Which biaxial strain in the (0001) plane gives Ti2Pt3Se10 (P-3m1) a strain normal to the plane of -1.35 % within 0.30 %? Calculations with PBE+D3(BJ) in VASP 6.6.1 answer this. No settings other than -2.4, -1.2, +1.2 and +2.4 % can be run.

A first calculation at -2.4 % returns 3.26 %. The search moves to -1.2 %, because the value is too high and a crystal that is stretched in a plane usually gets thinner across it. The result there is 1.47 %. The last two runs, joined by a straight line, point to about +0.7 %. At +1.2 %, the nearest setting available, the result is -1.30 %. That matches the target of -1.35 % within the tolerance, and the search stops here.